# Matching a wanted ionisation energy within films that contain gallium

The aim is to find, among 14 films that contain gallium, a crystal with an ionisation energy of 5.239 eV, accepted within 0.080 eV. Each candidate is calculated separately with PBEsol, using Quantum ESPRESSO 7.5. Previous calculations have determined the band gap of each candidate. These values are collected in the table below.

| candidate | crystal structure | film | band gap (eV) |
|---|---|---|---|
| GaIn4As2P3(11-20) | R3m | 8.3 Å | 1.159 |
| AlGa3SbAs3(010) | Cm | 4.1 Å | 1.474 |
| GaSb(11-20) | wurtzite | 6.5 Å | 0.460 |
| Al2Ga2SiO8(001) | C2/m | 22.3 Å | 1.853 |
| Al2GaP2N(100) | Imm2 | 9.0 Å | 0.823 |
| GaIn3O6(0001) | – | 10 Å, Ga at the surface | 1.743 |
| GaIn2SbAs2(100) | Imm2 | 8.6 Å | 0.936 |
| GaCu2BS4(100) | I-4 | 10.2 Å | 0.954 |
| Ga3AlN4(11-20) | P3m1 | 4.7 Å | 1.457 |
| ScGaN2(11-20) | R3m | 5.0 Å | 1.194 |
| Al2Ga2P3Cl3(100) | – | 10 Å, P at the surface | 1.292 |
| AlGaInAs3(100) | Imm2 | 8.2 Å | 0.901 |
| GaAlSb2(11-20) | R3m | 8.7 Å | 0.602 |
| Ga2AsN(11-20) | P3m1 | 7.1 Å | 0.605 |

For films that contain gallium, earlier results indicate that the ionisation energy is mostly higher where the band gap is larger. The search uses this to decide which candidate to try.

The search begins with GaCu2BS4(100), which gives 5.506 eV. Since the value is too high, a candidate with a smaller band gap is chosen next. This is Al2GaP2N(100), whose band gap is 0.823 eV, and its result is 5.218 eV. That meets the target of 5.239 eV within the tolerance, and the search stops after two runs.